The aim of this search is to find which of 12 crystals of three elements has a net spin moment per atom of 1.607 μB, within 0.050 μB. The net spin moment per atom is calculated for one candidate at a time with r2SCAN in the unnamed code. Prior to these calculations, the crystal structures had been relaxed with PBEsol. The candidates and their densities of states near the Fermi level, as known from earlier calculations, are summarised below.

```
candidate,DOS within 0.2 eV of the Fermi level (states/eV per atom)
FeCoNi (Imm2),0.796
BaRuO3 (cubic perovskite),0.255
AlCo2Cu (C2/c),0.537
Co3PtSi4 (Amm2),0.302
NbVO4 (Cmmm),0.406
FeCo2Ni2 (C2/m),0.887
FeNi6Pt (P4/mmm),0.965
VMnB (Fmmm),0.724
MnCo4Ni3 (P-4m2),0.720
FeNi3B4 (Amm2),0.329
Al2Co3Cu3 (R-3m),0.683
Co3Ni4Cu (P2/m),0.862
```

Among crystals of three elements, earlier results indicate that a higher density of states near the Fermi level mostly goes with a larger net spin moment per atom. The selection of candidates is guided accordingly.

The search started from AlCo2Cu, for which the calculated net spin moment per atom is 0.766 μB.

The result lies below the target. Accordingly, FeCo2Ni2 was selected, whose density of states near the Fermi level of 0.887 states/eV per atom is higher. Its calculation yielded 1.559 μB.

This crystal meets the requirement, and the search is accordingly closed.